Identifying a crystal with a specified formation energy among crystals that contain zinc

We sought the crystal among 11 crystals that contain zinc whose formation energy is -0.7011 eV/atom, within 0.0800 eV/atom. The formation energy was calculated for one candidate at a time with PBEsol in Quantum ESPRESSO. Previous calculations give the mean nearest-neighbour distance of all candidates. They are summarised in the table that follows.

| candidate | structure | mean nearest-neighbour distance (Å) |
|---|---|---|
| MgZnCd2 | Heusler | 2.90 |
| MgZn2Se3 | I-4m2 | 2.46 |
| HfZnCdSnO6 | R3 | 2.05 |
| ZnCdTe2 | P3m1 | 2.68 |
| ZnCuTeS | R3m | 2.32 |
| Zn2CdPb | F-43m | 3.00 |
| ZnCdSe2 | R3m | 2.49 |
| Li6ZnCd | R-3m | 2.75 |
| CaZnS2 | Pmmn | 2.55 |
| Mg3Zn2HgO6 | C2 | 1.99 |
| ZnAg2GeTe2Se2 | P1 | 2.51 |

The search is guided by a trend seen in earlier results for crystals that contain zinc. In these, a larger mean nearest-neighbour distance is mostly accompanied by a higher formation energy.

Zn2CdPb was calculated first and gave a formation energy of 0.2577 eV/atom. The value was too high. The next candidate, CaZnS2, has a smaller mean nearest-neighbour distance of 2.55 Å, and it gave -1.3336 eV/atom. Drawing a straight line through the last two results gives a mean nearest-neighbour distance of about 2.73 Å for the target. We chose Li6ZnCd, at 2.75 Å, and obtained -0.1235 eV/atom. A straight line through the last two results puts the target at a mean nearest-neighbour distance of about 2.65 Å. Of the remaining candidates, ZnCdTe2 comes nearest, at 2.68 Å, and it gave -0.3562 eV/atom. The search ended without a match. Given the results so far and the rule that guided the search, the wanted crystal should have a mean nearest-neighbour distance between 2.55 Å and 2.68 Å. None of the untried candidates falls within this interval. The closest result was that of ZnCdTe2, at -0.3562 eV/atom.